For Ti3Co4Ag (C2/m), the share of Ti replaced by Nb is sought that yields a lattice parameter a of 7.3994 Å, with a tolerance of 0.0100 Å. Answers are obtained from PBEsol calculations carried out with the unnamed code. Calculations could be carried out only at 0, 33.3, 66.7, 83.3 and 100 %.

The search starts at 0 % and returns 7.1738 Å. A result that is too low at the outermost setting leaves only one direction open. The subsequent run therefore used 66.7 %, for which the value was 7.3285 Å. The straight line through the preceding two runs meets the target at roughly 97 %. At the nearest available setting, 100 %, the result is 7.3977 Å. The value thus meets the target of 7.3994 Å within the stated tolerance, and the search ends here after three runs.

All runs described above are collected in the table below, in chronological order.

| share replaced (%) | a (Å) |
|---|---|
| 0 | 7.1738 |
| 66.7 | 7.3285 |
| 100 | 7.3977 |